# On the biaxial strain in the (001) plane needed for a given volume per atom in SnPb2SeS2 (I4/mmm)

Which biaxial strain in the (001) plane gives SnPb2SeS2 (I4/mmm) a volume per atom of 26.51 Å³, within 0.05 Å³, is determined here by calculations with PBEsol in Quantum ESPRESSO 7.5. Runs could be performed at -0.75, 0, +0.75 and +1.5 % and at no other settings.

A first calculation at 0 % gives 25.81 Å³. The value so far was too low. Since stretching a crystal usually gives it more volume, the next run moved to +1.5 %, which gave 26.51 Å³. That result is within the tolerance, and no further runs were needed.